For 11 crystals that contain hydrogen, a volume per atom of 16.7 Å³ is sought, within 0.4 Å³. One candidate at a time is calculated, using PBE in VASP. The candidates are listed below, with their known mean atomic mass.

```
candidate         mean atomic mass (u)
Be2H (P-1)                           6
Ga2H (C2/m)                         47
DyAgH2 (P1)                         68
PbH6 (Fm-3m)                        30
AlH (Fmmm)                          14
ScH3Br2 (P6/mmm)                    35
Sb2P3H (P6/mmm)                     56
Be3H2 (P4/mbm)                       6
LiTmH4 (Cmmm)                       30
RbAlH8N4 (P4/n)                     13
LiH (P4_2/mmc)                       4
```

It has been found for crystals that contain hydrogen that, where the mean atomic mass is higher, the volume per atom is mostly larger as well. This guides the search.

The search begins with LiTmH4. It gives 10.8 Å³.

The value is too low. The next candidate, Sb2P3H, has a higher mean atomic mass (56 u). For it, 20.5 Å³ is obtained.

The target is placed at a mean atomic mass of about 46 u by a straight line. The nearest candidate left is Ga2H, with 47 u. It gives 14.4 Å³.

The search ends without a match. From the results so far and the search rule, the wanted crystal should have a mean atomic mass between 47 u and 56 u. No untried candidate falls in this range. The closest result was obtained for Ga2H, at 14.4 Å³.